**Worked example: the biaxial strain in the (100) plane at which AsOF (Cc) reaches a given exciton binding energy**

We wish to know the biaxial strain in the (100) plane at which the exciton binding energy of AsOF (Cc) comes to 1.267 eV, give or take 0.005 eV. Calculations with HSE06+BSE, carried out in VASP, will settle the question. The crystal structures had been relaxed beforehand with HSE06+D3. It should be borne in mind that the computations are limited to 0, +1, +2 and +3 %.

Starting at 0 %, the result is 1.231 eV. With the first run made at a limit of the range and its value too low, settings on only one side are left for consideration. +2 % is selected next. The result is 1.290 eV. A straight line through the last two runs reaches the target at about +1.2 %. The nearest available setting is +1 %, which gives 1.265 eV. This meets the target of 1.267 eV within the tolerance, and the search ends after three runs.